LiNbO3 (R-3): setting the density through the choice of biaxial strain in the (0001) plane

I searched for the biaxial strain in the (0001) plane that gives LiNbO3 (R-3) a density of 4.15 g/cm³, accepting a deviation of 0.02 g/cm³. All runs used PET-OMat-S with UPET. Please keep in mind that only -2.4, -1.2, 0, +1.2 and +2.4 % can be computed. Intermediate settings are not accessible.

At 0 %, the calculation gives 4.22 g/cm³.

Because stretching a crystal usually lowers its density, and the current value is too high, the appropriate next step is +2.4 %. The run there gives 4.05 g/cm³.

A straight line through the last two runs reaches the target at about +1.0 %. The nearest available setting is +1.2 %, which gave 4.14 g/cm³.

This lies within the tolerance, so the search ends here.